**A target static permittivity among crystals that contain nitrogen**

We searched 13 crystals that contain nitrogen for one with a static permittivity of 51, within 2, computing the static permittivity of each candidate in turn with LDA in VASP. Earlier calculations give the band gap of each candidate, listed below.

```
candidate          band gap (eV)
AlB2N3 (P6_3mc)             3.58
AlBN2 (P-4m2)               2.97
GaN (NiAs type)             1.22
P3N5 (Imm2)                 2.56
Al3InN4 (Pm-3m)             1.96
SiGeSnN4 (P2_1/m)           1.88
Li2CN2 (I4/mmm)             3.43
Al5GaN6 (P31m)              3.96
CuPN2 (I-42d)               1.85
GaN (rock salt)             0.59
YScGaN3 (P3m1)              0.65
Th2SeN2 (I4/mmm)            1.69
AlN (wurtzite)              4.37
```

Among crystals that contain nitrogen, a larger band gap has mostly gone with a lower static permittivity in earlier results, and this guides which candidate to try. Starting with Al5GaN6, we obtain 9. The result is under the target, so the next choice was GaN (NiAs type), with its smaller band gap of 1.22 eV. It gives 47. Joining the last two results by a straight line suggests a band gap of roughly 0.93 eV. The closest remaining candidate is YScGaN3, at 0.65 eV, which yields 48. Too low, so a smaller band gap was needed next. GaN (rock salt), with a band gap of 0.59 eV, yields 50. The target, 51, is thus matched within the tolerance, and the search ends with this crystal after four runs.